### Sifting through crystals that contain hafnium in pursuit of a given maximum zone-centre phonon frequency without LO shift

We look for a crystal with a maximum zone-centre phonon frequency without LO shift of 374 cm⁻¹, within 20 cm⁻¹, among 12 crystals that contain hafnium, calculating one candidate after another with PET-MAD-S 1.6+D3(BJ) in UPET 0.3.1. The volume per atom of every candidate is known from earlier calculations and is listed here.

```
candidate      structure  volume per atom (Å³)
ZrHfF8                P2                 12.04
HfTiN2Cl2         P2_1/m                 18.05
Hf2Se3S             P3m1                 24.34
HfSn4Se2S8          P3m1                 23.45
HfTiS4               I-4                 26.19
ZrHfF8              C222                 12.03
Ba2Hf2N3F3         P-4m2                 15.35
HfPtSi      half-Heusler                 18.37
ZrHf2Se4S2            Cm                 24.35
ZrHfTi2S8           P3m1                 20.81
Hf3TiSe8            C2/m                 24.22
ZrHfBr8               P2                 32.13
```

For crystals that contain hafnium, past results indicate that the volume per atom and the maximum zone-centre phonon frequency without LO shift tend to move in opposite directions. A larger volume per atom therefore points to a lower maximum zone-centre phonon frequency without LO shift, which informs the next choice. Beginning with Hf2Se3S, we obtain a maximum zone-centre phonon frequency without LO shift of 301 cm⁻¹. The last result is too low. Going to a smaller volume per atom means HfSn4Se2S8, with 23.45 Å³, and its result is 362 cm⁻¹. This crystal is the one the search set out to find.